### Searching crystals of four elements for a target effective electron mass

We searched 12 crystals of four elements for an effective electron mass of 1.50 mₑ within 0.06 mₑ, calculating one candidate at a time with PBEsol in GPAW. The geometries come from an earlier r2SCAN relaxation. Below are the minimum direct gaps of the candidates, as found in earlier calculations.

| candidate | structure | minimum direct gap (eV) |
|---|---|---|
| Li2CdSnS4 | Pmn2_1 | 1.9 |
| SnPbBr2F2 | P4mm | 2.1 |
| GeSnTeSe | R3m | 0.4 |
| TiCdCu2Se4 | I-42m | 0.6 |
| MgCd3Te2Se2 | P3m1 | 0.4 |
| VCu3SeS3 | R3m | 1.3 |
| Zn7HgTe7Se | Pm | 0.5 |
| LiTa2AgSe6 | R3 | 0.8 |
| Ta3NbN4O4 | Cm | 2.2 |
| Be2SiSnP4 | I-4 | 1.2 |
| In2Au2SeS3 | C2 | 1.4 |
| Nb2SnPb3O9 | Pm | 2.1 |

Following earlier results for crystals of four elements, in which a larger minimum direct gap mostly came with a larger effective electron mass, the choice is made accordingly.

The first candidate is TiCdCu2Se4, with an effective electron mass of 0.81 mₑ. Below the target, hence In2Au2SeS3 next, whose minimum direct gap of 1.4 eV is larger. Result: 0.41 mₑ. The result for In2Au2SeS3 went against the expected trend, so factors besides the minimum direct gap matter. The search goes on. Since the value is too low, we pick Ta3NbN4O4 with its larger minimum direct gap (2.2 eV) and obtain 1.50 mₑ. That is within tolerance. This crystal is the one looked for, and the search ends.